This section describes a search for the pressure that brings the lattice parameter a of Si (diamond) to 5.423 Å, within 0.003 Å. All runs use SCC-DFTB in DFTB+. The set of admissible settings is restricted to 0, 1, 2 and 3 GPa.

An initial calculation at 0 GPa yields 5.460 Å. With the value too high, the relation that pressure usually shortens the lattice parameters determines the side on which to continue. The run at 2 GPa returns 5.424 Å. This result is within the tolerance, and the search ends after two runs.